### On the choice of share of Zr replaced by Ti for a specified lattice parameter a in ZrC (rock salt)

Calculations with PBE, carried out in GPAW 26.7.0, are used to find the share of Zr replaced by Ti at which ZrC (rock salt) has a lattice parameter a of 4.50 Å, to within 0.02 Å. At settings other than 0, 25, 50, 75 and 100 %, no runs could be done.

The first run, at 50 %, gives 4.54 Å.

Being too high, the result calls for a change of setting whose direction is not yet known. The run at 75 % gives 4.44 Å.

No available setting meets the tolerance. The target of 4.50 Å lies between the results for the neighbouring settings 50 % and 75 %, of which 50 % comes closer, at 4.54 Å. A straight line through the two results reaches the target near 60 %.